At which biaxial strain in the (001) plane does SiSe2 (Ibam) reach a band gap of 1.371 eV, within 0.020 eV? We answer that by running rev-vdW-DF2 calculations in VASP 6.6.1. Keep in mind that the choices are -3, -1.5, 0, +1.5 and +3 %. We can't do a run at any other setting.

Starting at 0 %, we get 1.422 eV. We're over the target. To see which way things go, we try -1.5 %, and that gives 1.330 eV. At this point there's nothing left to try: -1.5 % and 0 % are neighbours, 1.371 eV lies between their results, and both are outside the tolerance. The nearer one is -1.5 %, giving 1.330 eV. A linear estimate places the target at about -0.8 %.